The task is to find the biaxial strain in the (0001) plane that brings the in-plane stress of GeTe (R3m) to 0.87 GPa, within 0.20 GPa. Each run is a PBE calculation in GPAW 26.7.0. Runs are available only at -2, -1, +1 and +2 %.

We begin at −1 %. The result is −0.91 GPa. At this point the value is too low. A known fact helps here: more stretching needs more tensile stress. It points the search toward +1 %. The value for +1 % is 0.86 GPa. This meets the target within the tolerance. The search took two runs.